# Which biaxial strain in the (0001) plane brings the density of SiO2 (P6_322) to its target value

Using PBE in VASP, we searched for the biaxial strain in the (0001) plane that brings the density of SiO2 (P6_322) to 2.00 g/cm³, with a tolerance of 0.01 g/cm³. Our runs are restricted to -1.2, 0, +1.2 and +2.4 %, which means any answer must come from among these points.

A first run at 0 % yielded 2.04 g/cm³. The value obtained so far was too high, and since stretching a crystal usually lowers its density, the search moved to +1.2 %, which gave 2.00 g/cm³. Since this is within the tolerance, the search was complete.